### Finding the biaxial strain in the (100) plane that gives Sr3Ni2O5 (Immm) a wanted strain normal to the plane

Using PBE in Quantum ESPRESSO, the strain normal to the plane of Sr3Ni2O5 (Immm) is calculated at several values of the biaxial strain in the (100) plane until it comes to 1.7 %, within 0.2 %. Only the following settings can be run: -2.4, -1.2, +1.2 and +2.4 %.

At +2.4 % the result is -1.4 %. So far the result is too low. From physics we know that a crystal that is stretched in a plane usually gets thinner across it. Following that, the next run is at +1.2 %, which gives -0.7 %. Drawing a straight line through the last two points puts the target near -2.9 %. We run at -2.4 %, the closest setting, and get 1.8 %. The result falls within the tolerance. No further runs are needed.